A crystal with a volume per atom of 16.73 Å³, within 0.30 Å³, was sought among 13 crystals that contain nickel. The volume per atom was calculated for one candidate after another with PET-OMat-S in UPET 0.3.1. The following table lists the mean atomic mass of each candidate, as already known:

```
candidate           mean atomic mass (u)
Fe4Co3Ni (Cmmm)                    57.36
Ni3Sn2BiSb (Cm)                   106.32
NiRuGe4 (R-3m)                     75.05
NiRu2Si6 (I4/mmm)                  47.70
Ni2SbAs (Cm)                       78.52
CoNi2Ru (F-43m)                    69.35
In2NiAgAu (P3m1)                  118.63
MnFe3Ni2Pt2 (Pmmm)                 91.25
SrCaNi8Sn4 (I422)                  76.58
MnFeNi5Pd (Pmm2)                   63.83
Ni3Rh5 (Cmm2)                      86.33
Fe7Ni (P-6m2)                      56.20
Zn5NiCu4 (P4/mmm)                  63.98
```

For crystals that contain nickel, a higher mean atomic mass has been found in earlier results to go mostly with a larger volume per atom. The choice was guided by this.

The first calculation was done for In2NiAgAu and gave a volume per atom of 19.58 Å³. The result exceeded the target, and Ni3Sn2BiSb, whose mean atomic mass was 106.32 u, was chosen for its lower mean atomic mass. It gave 19.07 Å³. By a linear estimate through the last two results, the target lies at a mean atomic mass of about 49.84 u. Among the remaining candidates, NiRu2Si6 is closest, at 47.70 u, and gave 14.64 Å³. The last two results, joined by a straight line, reach the target at a mean atomic mass of about 75.36 u. The candidate nearest to this, NiRuGe4 (75.05 u), gave 16.57 Å³. This crystal is therefore the one that was looked for, and the search was ended there.